Among 10 crystals of two elements, one with an elastic constant C11 of 158.19 GPa ± 10.00 GPa is to be found. r2SCAN+rVV10 calculations in VASP 6.6.1 are made for one candidate at a time. The volume per atom of each candidate, known from earlier calculations, is listed in the table below.

| candidate | volume per atom (Å³) |
|---|---|
| WO2 (P6_3/mmc) | 11.3 |
| Fe4N (Pm-3m) | 10.9 |
| CdO (rock salt) | 13.0 |
| AlNi (CsCl type) | 11.7 |
| HgF2 (fluorite) | 14.2 |
| NbRu3 (Cu3Au type) | 14.4 |
| EuTe (rock salt) | 34.2 |
| Mg2Sn (antifluorite) | 25.6 |
| Si5Ge3 (P-43m) | 21.0 |
| Ni3Si (Cu3Au type) | 10.3 |

Among crystals of two elements, a larger volume per atom has mostly been found together with a lower elastic constant C11 in earlier results. The choice of the next candidate was guided by this.

Mg2Sn is calculated first, and its elastic constant C11 comes out as 87.94 GPa. With the result below the target, Si5Ge3 is calculated next, as its volume per atom of 21.0 Å³ is smaller. This yields 154.84 GPa. With 154.84 GPa, Si5Ge3 lies within the tolerance, and the search ends after two runs.